At which share of Nb replaced by W does the lattice parameter c of NbVC (P3m1) come to 4.6092 Å, within 0.0080 Å? This was determined from PBEsol calculations in SIESTA. Only the settings 0, 33.3, 66.7 and 100 % are accessible in the present set of runs.

A first calculation at 0 % results in 4.7236 Å. 33.3 % was tried next, because the first run, made at the end of the range of settings, gave a value that was too high and left candidates on one side only. It gave 4.6633 Å.

Linear estimation from the last two results places the target near 63 %, so we ran 66.7 %, which yields 4.6060 Å. No further settings were tried, as this value falls within the tolerance. The search thus required three runs.

In the following table, the runs are collected in the order in which they were carried out.

```
share replaced (%)   c (Å)
0                   4.7236
33.3                4.6633
66.7                4.6060
```